Searching over the pressure for a chosen change in volume per atom of LaLuAl2O6 (P-3m1)

The question is at which pressure the change in volume per atom of LaLuAl2O6 (P-3m1) reaches -4.6 %, within 0.2 %. I answered it with calculations using r2SCAN in VASP. Runs were only possible at 3, 6, 9 and 12 GPa, so the answer is limited to those points.

First try: 12 GPa, which gives -5.9 %. With the first run at the end of the range already too low, the search could only move one way. Running 9 GPa gave -4.6 %. Close enough: the result is within tolerance, and two runs were needed in total.